Let us find, among 8 crystals of space group P-62m, one whose longitudinal speed of sound is 4.0 km/s within 0.1 km/s. We calculate the candidates one by one with PBEsol in Quantum ESPRESSO.

The candidates and their known mean atomic mass are as follows.

\begin{tabular}{lr}
\hline
candidate & mean atomic mass (u) \\
\hline
TiPdSi & 60.8 \\
BaNaP & 63.8 \\
CaLiP & 26.0 \\
Al2Ir & 82.1 \\
Sc3Al3Ga2Ni & 46.0 \\
Sc3Al3Ga2Ir & 60.8 \\
Sc3Al3Ga2Pt & 61.1 \\
Ba2SrCl6 & 63.9 \\
\hline
\end{tabular}

To choose the next candidate, we use a trend from earlier results for crystals of space group P-62m: where the mean atomic mass is higher, the longitudinal speed of sound is mostly lower.

1. As a first try we take BaNaP. The calculated longitudinal speed of sound is 4.2 km/s.
2. Since the result exceeds the target, the next candidate has a higher mean atomic mass. This is Ba2SrCl6 (63.9 u), which gives 4.0 km/s.

So this crystal is the one we were looking for.